## Adjusting pressure to reach a set density for TaSbO5 (I4mm)

Objective: a density of 4.941 g/cm³ ± 0.050 g/cm³ for TaSbO5 (I4mm), reached by adjusting the pressure. Method: PBE, run in CP2K 2026.2. Runs can only be made at the following settings: 0, 5, 10 and 20 GPa.

Run 1 at 0 GPa: 4.756 g/cm³. The result so far is too low, and pressure raises the density. On that basis the search continues with 5 GPa, which returns 4.975 g/cm³. The search ends here, since the result is close enough to the target. Total: two runs.